This search looks for the share of Li replaced by Na that brings the mean nearest-neighbour distance of Li2O (antifluorite) to 2.357 Å, within 0.020 Å, using PBEsol+D3(BJ) in SIESTA. The settings open to us are limited to 0, 25, 62.5, 87.5 and 100 %.

A first calculation at 25 % yields 2.107 Å. The result lies below the target, so a second run at 0 % is needed to find the direction. It gives 1.969 Å.

A linear estimate from the last two runs points to about 70 %. The closest available setting, 62.5 %, gives 2.225 Å. Drawing a straight line through the last two results puts the target near 95 %. Next run at 100 %, the nearest available, gives 2.362 Å. That meets the target of 2.357 Å: 100 % gives 2.362 Å.